# Selecting a crystal from films with (110) faces by its electron affinity

Which of 15 films with (110) faces has an electron affinity of 0.77 eV, within 0.09 eV? We calculate the electron affinity one candidate at a time with PBEsol+D3(BJ) in GPAW. Before these calculations, the structures had been relaxed with PBEsol. The band gap of each candidate is known from earlier calculations and is listed in the following table.

```
candidate        crystal structure                     film  band gap (eV)
Al7Sb2As5(110)                   –  14 Å, Sb at the surface           0.20
Na2HF(110)                  P4/mmm                    4.7 Å           3.89
MgS(110)                 rock salt                   20.1 Å           1.77
SiO2(110)                   C222_1                    4.4 Å           5.52
Be3Te2S(110)                     –   12 Å, S at the surface           2.22
AlAs(110)                        –  14 Å, As at the surface           0.74
AlAgS2(110)                  I-42d                    8.0 Å           2.04
MgSiAs2(110)                 I-42d                    4.2 Å           1.12
LiInSe2(110)                 I-42d                    6.3 Å           1.81
InAs(110)              zinc blende                    6.5 Å           0.39
Cd2As2SeO6(110)                  –  11 Å, Se at the surface           1.59
SnSeS(110)                       –    8 Å, S at the surface           0.67
CaGeN2(110)                  I-42d                    5.7 Å           1.77
Sr2InPO6(110)                Fm-3m                   10.9 Å           0.28
GaN(110)               zinc blende                    6.4 Å           1.71
```

Among films with (110) faces, a larger band gap has mostly gone with a smaller electron affinity in earlier results, which helped direct the search. The first candidate is Be3Te2S(110), whose electron affinity comes out as 2.79 eV. Since the result lies above the target, we turn to a crystal with a larger band gap, namely Na2HF(110) (3.89 eV), which yields 0.72 eV. This is the crystal that was sought, and the search ends here.